Locating a required maximum zone-centre phonon frequency without LO shift among crystals that contain hafnium

Problem: 11 crystals that contain hafnium are candidates for a maximum zone-centre phonon frequency without LO shift of 374.56 cm⁻¹, within 20.00 cm⁻¹. We calculate them one by one with PBE in the unnamed plane-wave code. The table below lists the mean atomic mass of each candidate, known in advance.

| candidate | mean atomic mass (u) |
|---|---|
| Hf3NbO8 (P4/mmm) | 63 |
| HfSi4GeN8 (Pm) | 34 |
| Sr2HfTiO6 (Pmm2) | 50 |
| Hf2CuPt (P4/mmm) | 154 |
| Sr2HfPbO6 (Fm-3m) | 66 |
| HfO2 (P4_2/mnm) | 70 |
| Mg2HfSnO6 (R3) | 44 |
| HfSi2SnO8 (Cmmm) | 40 |
| HfTiZn2O6 (C2/m) | 45 |
| HfTiSi2O8 (Immm) | 34 |
| ZrHf2Pb3O9 (P-3m1) | 81 |

Earlier results for crystals that contain hafnium show that a higher mean atomic mass mostly goes with a lower maximum zone-centre phonon frequency without LO shift. This guides the choice.

Calculating HfSi4GeN8 first yields a maximum zone-centre phonon frequency without LO shift of 1043.16 cm⁻¹. This is too high, so a crystal with a higher mean atomic mass comes next: ZrHf2Pb3O9, with a mean atomic mass of 81 u. It gives 804.43 cm⁻¹. The result is above the target, so we move to a higher mean atomic mass and take Hf2CuPt, at 154 u. Result: 154.95 cm⁻¹. The results so far and the rule guiding the search place the mean atomic mass of the wanted crystal between 81 u and 154 u. No untried candidate lies in this range, so the search ends without a match. The closest result was that of Hf2CuPt, at 154.95 cm⁻¹.